I am looking for a crystal among 11 crystals that contain strontium whose band gap is 2.054 eV, give or take 0.200 eV. Each candidate is calculated separately with revPBE in VASP 6.6.1.

I collected the formation energy of the candidates from earlier calculations in the following table.

| candidate | formation energy (eV/atom) |
|---|---|
| Sr3LiNbO6 (R-3c) | −2.6367 |
| Sr2ZrGeO6 (Fm-3m) | −2.6141 |
| Sr2TiGeO6 (Fm-3m) | −2.5226 |
| Sr2ZrHfO6 (Fm-3m) | −3.1633 |
| Sr2HfSnO6 (Fm-3m) | −2.6309 |
| Sr3LiTaO6 (R-3c) | −2.6922 |
| Sr2HfPbO6 (Fm-3m) | −2.3377 |
| Sr2OsGeO6 (Fm-3m) | −1.7025 |
| Sr2HfGeO6 (Fm-3m) | −2.6521 |
| Sr3MgNb2O9 (P-3m1) | −2.7934 |
| Sr4Sn2BiSbP4 (I4mm) | −0.6909 |

Earlier results for crystals that contain strontium show that those with a higher formation energy mostly have a smaller band gap. This relation guides the choice among the candidates.

1. For Sr2TiGeO6, the first candidate, I get 2.652 eV.
2. Above the target, so next comes Sr2HfPbO6, whose formation energy is higher at −2.3377 eV/atom. It gives 2.127 eV.

That is within tolerance of the target, so this is the crystal the search was for.